The task is to pick, from 16 crystals of four elements, a crystal whose density is 10.231 g/cm³, give or take 0.200 g/cm³. Each candidate is calculated in turn with PBEsol, using GPAW.

For each candidate, the mean atomic mass is already available. The table below lists it.

| candidate | mean atomic mass (u) |
|---|---|
| Zn2AuPtGe2 (R3m) | 111 |
| Ag2PbAsI (P3m1) | 125 |
| HfTi2VSi8 (Pm) | 46 |
| ZrHfPb2O6 (R3m) | 78 |
| CoPdSiGe (P2_1) | 67 |
| RbAuI2Br (P-1) | 123 |
| BeCdSi2P4 (I-4) | 38 |
| Co2WGeO7 (Cm) | 44 |
| ZrMoSiC (R3m) | 57 |
| ZrTiSi2O8 (I-4m2) | 27 |
| LaYSc2O6 (I-42m) | 41 |
| YScAl2O6 (R3) | 28 |
| TaNbWSi6 (Fmm2) | 70 |
| ZrNbMo2Si4 (Pmmm) | 61 |
| Sr2CaTeO6 (C2/m) | 44 |
| Hf2TiVN4 (Cmmm) | 64 |

Earlier results for crystals of four elements show that those with a higher mean atomic mass mostly have a higher density as well. We can use this to guide our choice among the candidates.

The first candidate is YScAl2O6. Its density comes out as 4.457 g/cm³. Since the value is too low, a crystal with a higher mean atomic mass is chosen next. This is Zn2AuPtGe2, with 111 u, and it gives 10.312 g/cm³. This time the result is 10.312 g/cm³ for Zn2AuPtGe2, and that meets the target. In total we needed two runs.